The task is to find, among 15 crystals that contain sulfur, a crystal whose band gap is 1.3 eV, within 0.1 eV. Each candidate is calculated in turn with HSE06@PBE as implemented in GPAW 26.7.0. Prior to these calculations, the structures were relaxed with LDA. The table below lists the known mean atomic mass of every candidate.

| candidate | mean atomic mass (u) |
|---|---|
| Zr2SN2 (P6_3/mmc) | 48.50 |
| SrCaS2 (R-3m) | 47.95 |
| K3NaS2 (Fd-3m) | 34.07 |
| Zn5Cd2HgS8 (Pm) | 63.05 |
| BaS (rock salt) | 84.70 |
| GaInS3 (Cm) | 56.14 |
| PbS (rock salt) | 119.63 |
| CdPbS2 (P-4m2) | 95.93 |
| Ga2S3 (Imm2) | 47.13 |
| ZnS (zinc blende) | 48.72 |
| ZnPb2SeS2 (Cm) | 103.81 |
| CdZnS2 (P-4m2) | 60.48 |
| Zn2CdS3 (P3m1) | 56.56 |
| Pb2SeS (C2/m) | 131.36 |
| MgSnSeS (R3m) | 63.51 |

Earlier results for crystals that contain sulfur show that those with a higher mean atomic mass mostly have a smaller band gap. This tendency guides the choice among the candidates.

The search begins with Pb2SeS. Its band gap is 0.5 eV.

The value falls short of the target, so we turn to a lower mean atomic mass and calculate ZnPb2SeS2 (103.81 u), which yields 1.2 eV.

With this result, the crystal sought has been found, after two runs in total.